At which pressure does the density of BaGeO3 (cubic perovskite) come to 7.42 g/cm³, within 0.02 g/cm³? This was answered with r2SCAN calculations in VASP. Runs were possible only at 0, 2, 4 and 8 GPa.

Run 1 was made at 0 GPa and gave 7.11 g/cm³. It is known that pressure raises the density. Because the current value was too low, 2 GPa was chosen next. It gave 7.20 g/cm³. A straight line through the two latest runs gave about 6.9 GPa for the target, so the next run was at 8 GPa, the closest available. It gave 7.42 g/cm³. The result fell inside the tolerance, so no further runs were made. The search took three runs.

For reference, each run is listed below in order of execution.

```
pressure (GPa)  density (g/cm³)
0                          7.11
2                          7.20
8                          7.42
```